**Control of the mean nearest-neighbour distance of AlN (zinc blende) through the thickness of a film with (110) faces**

At what thickness of a film with (110) faces does the mean nearest-neighbour distance of AlN (zinc blende) come to 1.830 Å, within 0.002 Å? Calculations with MACE-MPA-0 in MACE 0.3.16 provide the answer. Only a fixed set of settings could be run, namely 4.7, 7.8, 10.9 and 14 Å.

I began at 7.8 Å, which gave 1.859 Å.

The value was too high. Since one run alone does not indicate the direction, a second run followed at 10.9 Å, giving 1.871 Å.

The last step went the wrong way, so I moved to 4.7 Å, on the other side, which gave 1.829 Å.

This is within the tolerance, so the search ended there after three runs.